**Dependence of the in-plane stress of Si3SnO8 (C2/m) on biaxial strain in the (010) plane**

We searched for the biaxial strain in the (010) plane at which the in-plane stress of Si3SnO8 (C2/m) equals -10.736 GPa to within 0.900 GPa. All runs used rigid-ion Morse as implemented in LAMMPS. Only the settings -2, -1, +1 and +2 % can be computed.

We started at -1 % and obtained -4.878 GPa. So far the result is too high. It is known that more stretching needs more tensile stress. The search therefore moves to -2 %. There the value is -10.240 GPa. This lies within the tolerance of the target value. No further runs are needed.